The question is at which strain along [001] under uniaxial stress the mean nearest-neighbour distance of Na2Te (antifluorite) reaches 3.1318 Å, within 0.0006 Å. Calculations with PBEsol in GPAW 26.7.0 answer it. Runs are possible only at the following settings: -3, -2, -1 and 0 %.

The first setting is 0 %. It yields 3.1366 Å.

The current value is too high. It is known that stretching a crystal usually moves its atoms apart. The next setting is chosen on that basis. The run uses -1 %. It gives 3.1321 Å.

This lies within the tolerance. The search ends after two runs.